Let's find the biaxial strain in the (0001) plane at which the density of Al3NiPt (P3m1) hits 7.235 g/cm³, within 0.020 g/cm³. We use VASP 6.6.1 with PBE for each run. The list of possible settings is short: 0, +1, +2 and +3 %. Nothing outside that list can be run.

Starting at 0 %, we get 7.340 g/cm³.

The result is too high. It helps to recall that stretching a crystal usually lowers its density. Following that, we try +2 %, which gives 7.119 g/cm³.

If we draw a straight line through the last two points, it hits the target near +1.0 %. So we run at +1 %, the closest available setting, and get 7.230 g/cm³.

Close enough, so no further runs are needed.

Laid out in order, the runs look like this.

```json
[
  {"strain (%)": 0, "density (g/cm³)": 7.340},
  {"strain (%)": 2, "density (g/cm³)": 7.119},
  {"strain (%)": 1, "density (g/cm³)": 7.230}
]
```